Searching crystals that contain oxygen for a target band gap

The aim is to find, among 14 crystals that contain oxygen, one with a band gap of 2.6 eV (tolerance 0.2 eV). Each candidate is calculated in turn with r2SCAN+D3(BJ) in the unnamed plane-wave code. Structures were relaxed beforehand with PBEsol.

Known values of the mean atomic mass for the candidates:

| candidate | mean atomic mass (u) |
|---|---|
| LaTa2AgO7 (I-4m2) | 65.5 |
| LaScAl2O6 (P2_1/c) | 33.4 |
| Nb2O5 (Pmmn) | 38.0 |
| TaNbO5 (Pmn2_1) | 50.6 |
| Na2SnO3 (C2/c) | 35.4 |
| Sr4RhSbO8 (C2/m) | 50.2 |
| Na4TiSnO6 (C2) | 29.5 |
| ScInCu2O4 (C2/m) | 43.9 |
| TiTaV2O8 (Cm) | 38.2 |
| Na8Ti3SnO12 (C2) | 26.6 |
| SrCaRu2O6 (I-42m) | 42.6 |
| Na2TiO3 (C2/c) | 23.6 |
| NbVO4 (P2_1/c) | 34.6 |
| YScAl2O6 (P2_1/c) | 28.4 |

The choice is guided by earlier results for crystals that contain oxygen: where the mean atomic mass is higher, the band gap is mostly smaller.

The search begins with YScAl2O6, at 4.0 eV. Too high. Next is TiTaV2O8, with the higher mean atomic mass of 38.2 u, giving 0.0 eV. A straight line through the last two results puts the target at a mean atomic mass of about 31.8 u. Closest among those left is LaScAl2O6 (33.4 u), which gives 4.2 eV. A linear estimate from the last two results points to a mean atomic mass near 35.2 u, so we take Na2SnO3 (35.4 u), the nearest remaining, and get 3.4 eV. Above the target, hence Nb2O5 next, whose mean atomic mass of 38.0 u is higher. Result: 2.7 eV. This lies close enough to the target of 2.6 eV, which makes this crystal the answer.